## How to pick, from films that contain silicon, a crystal with a given work function

Here we search among 10 films that contain silicon for a crystal with a work function of 4.79 eV, give or take 0.06 eV. Each candidate is calculated separately with PBE in SIESTA.

Earlier calculations have already provided the mean nearest-neighbour distance for every candidate, as shown in the table below.

```
candidate          crystal structure                     film  mean nearest-neighbour distance (Å)
CoNiSi2Ge2(11-20)                R3m                    5.8 Å                                 2.37
SrLaNi4Si4(100)                    –   8 Å, Sr at the surface                                 2.43
ZnSiP2(11-20)                    R3m                    5.7 Å                                 2.26
Ni2Pd2Si3Sn(010)                   –  11 Å, Sn at the surface                                 2.40
HfNi2Si2(100)                 I4/mmm                    7.4 Å                                 2.37
NiSi(100)                       Pnma                    7.6 Å                                 2.30
BaSi(001)                       Cmcm                   10.4 Å                                 2.92
CoNiSi4(001)                    C2/m                   12.9 Å                                 2.31
PtSi(010)                       Pnma                    7.2 Å                                 2.41
NiPt2RuSi4(110)                    –   9 Å, Ru at the surface                                 2.36
```

Earlier work on films that contain silicon shows a trend that helps here, since a larger mean nearest-neighbour distance tends to come with a smaller work function. Following this trend, we can pick the next candidate more sensibly. The first candidate is CoNiSi2Ge2(11-20), and the calculation gives a work function of 4.59 eV. The result is too low. Following our rule, we turn to CoNiSi4(001), which has a smaller mean nearest-neighbour distance of 2.31 Å, and obtain 4.81 eV. That is close enough to 4.79 eV, which makes this crystal the one we wanted. We needed two runs to find it.